# Selecting one of the crystals of two elements by minimum direct gap

Which of 11 crystals of two elements has a minimum direct gap of 1.210 eV, within 0.100 eV? I calculated the minimum direct gap with r2SCAN in VASP, one candidate at a time. Before the calculations, the crystal structures had been relaxed with rev-vdW-DF2. The known mean atomic mass of the candidates is as follows.

```
candidate        mean atomic mass (u)
MoO3 (Pnma)                      36.0
WSe2 (P6_3/mmc)                 113.9
SnSe (Cmcm)                      98.8
AsS (C2/c)                       53.5
InBr3 (R-3)                      88.6
MoTe2 (R3m)                     117.0
MoS2 (P6_3/mmc)                  53.4
BN (P6_3/mmc)                    12.4
SnO (Pmn2_1)                     67.4
BN (R3m)                         12.4
SnO (Cmce)                       67.4
```

I relied on a trend seen in earlier results for crystals of two elements: where the mean atomic mass is higher, the minimum direct gap mostly falls. The first candidate is BN (P6_3/mmc), and its minimum direct gap comes out as 4.179 eV. Too high, so I looked for a higher mean atomic mass and took InBr3 (88.6 u). The result is 3.056 eV. The result lies above the target, so the next candidate was MoTe2, with a higher mean atomic mass of 117.0 u. Its result is 1.152 eV. I therefore take this crystal as the answer to the search, after three runs in total.